## Finding the pressure that gives SrHfCu2Sb4 (P4mm) its target lattice parameter c

For SrHfCu2Sb4 (P4mm), we are looking for the pressure that gives a lattice parameter c of 10.1261 Å within 0.0400 Å. Each run is a PBE calculation in GPAW 26.7.0. For now, the set of settings we can run is limited to 0, 2, 4 and 6 GPa.

Starting from 6 GPa, we get 9.7055 Å. So far the result is too low. Since pressure usually shortens the lattice parameters, we moved to 4 GPa next, and that gave 9.8514 Å. From the last two points, a straight line hits the target at roughly 0.2 GPa. The closest setting on offer is 0 GPa, with a result of 10.2009 Å. Since the target falls between what we got at 0 GPa and at 4 GPa, the next run is at 2 GPa, between the two. The result is 10.0144 Å. Between the neighbouring settings 0 GPa and 2 GPa lies the target of 10.1261 Å, and neither result lands within the tolerance. The nearest is 0 GPa at 10.2009 Å. For reference, a straight line through both results hits 10.1261 Å at about 0.8 GPa.

All runs from this round are collected below, oldest first.

| pressure (GPa) | c (Å) |
|---|---|
| 6 | 9.7055 |
| 4 | 9.8514 |
| 0 | 10.2009 |
| 2 | 10.0144 |